## Share of Zn replaced by Be required for a target Young's modulus in ZnSe (zinc blende)

To find the share of Zn replaced by Be giving ZnSe (zinc blende) a Young's modulus of 74.8 GPa (tolerance 3.0 GPa), a series of PBEsol calculations was run in Quantum ESPRESSO. Only the settings 0, 25, 50, 75 and 100 % can be run.

Run 1 at 50 % gives 97.7 GPa. The value is too high, and the direction of change is not yet known, so a second run is made at 75 %, giving 112.0 GPa. A straight line through the last two runs reaches the target at about 10 %. The nearest available setting is 0 %, which gives 75.3 GPa. This is within the tolerance, and the search ends.